# Search among crystals that contain silicon for a target minimum direct gap

The target is a minimum direct gap of 0.32 eV, within 0.08 eV. The candidates are 14 crystals that contain silicon. Each run uses PBE in FLEUR on one candidate. Atomic positions and cells were relaxed beforehand with PBEsol.

The candidates and their known mean atomic mass are listed below.

\begin{tabular}{lrr}
\hline
candidate & structure & mean atomic mass (u) \\
\hline
Ru4Si3Ge & R3 & 70 \\
MgSiN2 & P3m1 & 20 \\
Si5PbN8 & R-3m & 33 \\
SiGe5 & P-3m1 & 65 \\
GeSiC2 & R3m & 31 \\
SiPbC2 & P-4m2 & 65 \\
Na2Zn2SiSe & P4mm & 47 \\
ZnSiN2 & R3m & 30 \\
Si5Ge3 & P-43m & 45 \\
ZrSiGe2O8 & Cmmm & 33 \\
SiC & R-3m & 20 \\
SiGeSn2O8 & Pm & 39 \\
CaAlSiH & P3m1 & 24 \\
SiGeSn2O8 & P2/m & 39 \\
\hline
\end{tabular}

For crystals that contain silicon, earlier results link mean atomic mass and minimum direct gap. A higher value of one mostly comes with a lower value of the other. The choice of candidates follows this.

1. ZnSiN2 is calculated first. It gives 0.74 eV.
2. Too high a value calls for a higher mean atomic mass. The next candidate is SiGeSn2O8 (P2/m), at 39 u. The result is 1.51 eV.
3. The result for SiGeSn2O8 (P2/m) moved away from the target, against the rule of thumb. So the mean atomic mass is not all that counts. The search goes on. To bring the result down, a candidate with a higher mean atomic mass is needed. The next calculation is for SiGe5, with a mean atomic mass of 65 u, and gives 0.26 eV.

The target of 0.32 eV is reached within the tolerance. This crystal is the answer, found after three runs.